Among 12 crystals that contain silver, I looked for one with a mean nearest-neighbour distance of 2.7644 Å to within 0.0400 Å, running PBE in the unnamed plane-wave code on one candidate after the other. Every candidate has a known mean atomic mass, shown in the following table.

```
candidate      structure  mean atomic mass (u)
TiAg2MoO6         P4/mmm                  45.6
Ag2Se       antifluorite                  98.2
Zn3Ga2Ag3           Pmm2                  82.4
MnAg2Sn          Heusler                  97.3
La2MgInAg4        P4/mmm                 106.1
Ag2O           CdI2 type                  77.2
YAg2              I4/mmm                 101.5
LaAgO2          I4_1/amd                  69.7
ZnCu2Ag          Heusler                  75.1
FeAgO2              Cmcm                  48.9
In2CuAg4Au          Pmm2                 115.2
CuAgO               Cmme                  62.5
```

In earlier results for crystals that contain silver, the mean atomic mass and the mean nearest-neighbour distance mostly rise together. A higher mean atomic mass therefore points to a larger mean nearest-neighbour distance, and that guides the choice. I started with Ag2O and got a mean nearest-neighbour distance of 2.3395 Å. The result is below the target, so I moved to a crystal with a higher mean atomic mass, namely YAg2 at 101.5 u. It gives 3.0462 Å. Linearly, the last two results point to a mean atomic mass near 91.8 u. The next candidate is MnAg2Sn, whose mean atomic mass of 97.3 u is nearest, and it gives 2.9013 Å. Too high. The next candidate is Zn3Ga2Ag3, whose mean atomic mass is lower at 82.4 u, and it gives 2.7692 Å. That matches the target within the tolerance, so the search stops with this crystal.